Which of the crystals of space group Pn-3m has the wanted formation energy

We look for a crystal with a formation energy of -0.11 eV/atom, allowing 0.02 eV/atom. There are 9 candidates, all crystals of space group Pn-3m. The calculations use SevenNet-0 in SevenNet, one candidate at a time. For every candidate, the mean atomic mass is already available:

```
candidate   mean atomic mass (u)
V2MnGa2Ni3                    59
Zn3P2                         52
Mg3Sb2                        63
Mg3P2                         27
Mg3As2                        45
Cu2O                          48
Cd3Bi2                       151
Mg3Bi2                        98
Sn3Bi2                       155
```

The rule for crystals of space group Pn-3m is simple. A higher mean atomic mass mostly comes with a higher formation energy. So mean atomic mass guides the search.

First candidate: Cd3Bi2. Result: 0.11 eV/atom. Too high. Next is Mg3Bi2, whose mean atomic mass is lower (98 u). The result is -0.11 eV/atom. This crystal matches the target. The search ends.